Finding the strain along [001] under uniaxial stress at which Ba2NbBiO6 (Pmm2) reaches a target transverse strain

At which strain along [001] under uniaxial stress does the transverse strain of Ba2NbBiO6 (Pmm2) reach 0.61 %, within 0.07 %? Calculations with PET-MAD-S 1.6 in UPET 0.3.1 should answer this. Calculations can be done at -2, -1, +1 and +2 % and at no other setting.

The search begins at +2 %, with a result of -0.79 %. We are too low at the moment. Since a crystal that is stretched in one direction usually shrinks across it, -1 % is the sensible next step. It comes out at 0.26 %.

The last two runs, joined by a straight line, point to about -2.0 %. So the next run is at -2 %, the nearest setting available, and it gives 0.61 %. That is within the tolerance, so the search stops here.